For CaGe2 (CdI2 type) I look for the share of Ge replaced by Si that brings the density to 3.4 g/cm³, give or take 0.1 g/cm³, using PBE in GPAW. Runs are possible at 0, 16.7, 50, 83.3 and 100 % only, so I have to work with those points.

Starting point: 100 %, giving 2.5 g/cm³. With the first run at an end of the range and its value too low, only settings on one side remain. I tried 83.3 % and got 2.8 g/cm³.

The linear estimate from the last two runs is about 50 %. Nearest setting available: 50 %. Result: 3.4 g/cm³. Close enough to 3.4 g/cm³. I stop the search after three runs.